For Ga2TeS2 (I4_1md), the biaxial strain in the (001) plane giving a mean nearest-neighbour distance of 2.3543 Å, to within 0.0005 Å, was sought through a series of calculations with PBEsol in VASP. At no setting other than 0, +1.2, +2.4 and +3.6 % was a run possible.

The run at +2.4 % came first and gave 2.3505 Å. The result up to this point was too low. Because stretching a crystal usually moves its atoms apart, the setting was changed to +3.6 %. This gave 2.3543 Å. This met the tolerance, and the search stopped after two runs.